### Choosing among crystals that contain barium by formation energy

Using GPAW with PBEsol, we calculate the formation energy of 9 crystals that contain barium, one at a time, looking for a value of -2.495 eV/atom within 0.090 eV/atom.

The table below lists the mean atomic mass of each candidate, which is already known.

| candidate | structure | mean atomic mass (u) |
|---|---|---|
| BaSrSb6 | P4/mmm | 119 |
| Ba3ZrTi2O9 | P-3m1 | 50 |
| BaMnS3 | P6_3/mmc | 58 |
| BaAg2Se2 | P-3m1 | 102 |
| BaY2PtO5 | Immm | 66 |
| Ba2Ca2BiSbS | I4mm | 103 |
| Ba2TaBiO6 | Amm2 | 76 |
| BaSr2Ti3O9 | Cmmm | 40 |
| BaCaTi2O6 | Fm-3m | 37 |

Earlier results for crystals that contain barium show that those with a higher mean atomic mass mostly have a higher formation energy, and we use this to guide the choice. For BaSrSb6, the first candidate, the calculated formation energy is -0.450 eV/atom. The result is above the target, so we move to a crystal with a lower mean atomic mass. We choose BaY2PtO5 (66 u), which gives -2.442 eV/atom. The target of -2.495 eV/atom is met within the tolerance, so this is the crystal we wanted.